Finding the share of S replaced by Se that gives Na2S (antifluorite) a chosen entropy at 298 K

Here we look for the share of S replaced by Se at which the entropy at 298 K of Na2S (antifluorite) equals 33.0 J/(K·mol of atoms), within 0.3 J/(K·mol of atoms), based on PBEsol calculations in VASP 6.6.1. Runs are available only at the following settings: 0, 25, 50, 75 and 100 %.

Starting at 100 %, the calculation gives 36.9 J/(K·mol of atoms). A first run at the edge of the range gave too high a value. There is nothing further out to try, so the search moves inward to 75 %, which yields 35.6 J/(K·mol of atoms). Drawing a straight line through the last two results puts the target near 25 %. The closest setting on offer is 25 %, and it gives 33.0 J/(K·mol of atoms). This is close enough to 33.0 J/(K·mol of atoms), so no further runs are needed.